Finding the right biaxial strain in the (010) plane for the in-plane stress of In4Ag5Sn (Cm)

We looked for the biaxial strain in the (010) plane that brings the in-plane stress of In4Ag5Sn (Cm) to 0.805 GPa, with a tolerance of 0.100 GPa, using PBEsol in VASP. Our choice was restricted to the settings we could actually run, which were -2, -1, +1 and +2 %.

The run at −2 % comes out at −0.865 GPa. So far the value is too low. We know that more stretching needs more tensile stress, so the next step was −1 %, which gave −0.539 GPa.

Drawing a straight line through the last two results puts the target near +3.1 %, so we ran the closest available setting, +2 %, and got 1.734 GPa. The linear estimate from the last two runs is about +0.8 %. We used +1 %, the nearest available setting, which gives 0.746 GPa. That is within the tolerance, so the search stops here.

For reference, the following table collects every run described above in the order they were done.

| strain (%) | in-plane stress (GPa) |
|---|---|
| −2 | −0.865 |
| −1 | −0.539 |
| 2 | 1.734 |
| 1 | 0.746 |